Finding the pressure that gives Ge2SeS (R-3m) a target lattice parameter a

The task is to find the pressure that gives Ge2SeS (R-3m) a lattice parameter a of 3.8802 Å, to within 0.0020 Å. The runs use PBE in GPAW. Calculations are available only at the following settings: 0, 0.5, 1 and 2 GPa.

The search begins at 0 GPa, with a result of 3.9184 Å.

So far the result is too high. It is known that pressure usually shortens the lattice parameters. The search therefore continues with 0.5 GPa and obtains 3.9082 Å.

From the last two runs, a linear estimate gives about 1.87 GPa. The closest available setting, 2 GPa, yields 3.8792 Å.

Here the result meets the tolerance, and the search ends.

All runs from this section are collected in the following table in the order they were carried out.

```
pressure (GPa)	a (Å)
0	3.9184
0.5	3.9082
2	3.8792
```